Dependence of the minimum direct gap of AgHF2 (R-3m) on pressure

This search determines the pressure that brings the minimum direct gap of AgHF2 (R-3m) to 1.73 eV (tolerance 0.02 eV). Each run is a PBEsol calculation in VASP. Runs are available only at 0, 4, 8 and 12 GPa.

The first run, at 0 GPa, gives 1.41 eV.

The starting run, at the edge of the range, returned a value below the target. This leaves settings on a single side. The run with 8 GPa follows and yields 1.68 eV.

The step helped but did not suffice. At 12 GPa, further along, the result is 1.72 eV.

This is within the tolerance, and the search ends.